### Tuning the strain normal to the plane of Si3Sn (P3m1) by biaxial strain in the (0001) plane

At which biaxial strain in the (0001) plane does the strain normal to the plane of Si3Sn (P3m1) reach 0.54 %, within 0.05 %? Calculations with revPBE in ABINIT 10.8.3 answer this. We can run at -1.6, -0.8, +0.8 and +1.6 %. No other settings are possible.

The first run, at +0.8 %, gives −0.25 %. The value so far is too low. We know that a crystal that is stretched in a plane usually gets thinner across it. This points to −1.6 % as the next setting. It gives 0.56 %. The target of 0.54 % is reached at −1.6 %, where the value is 0.56 %.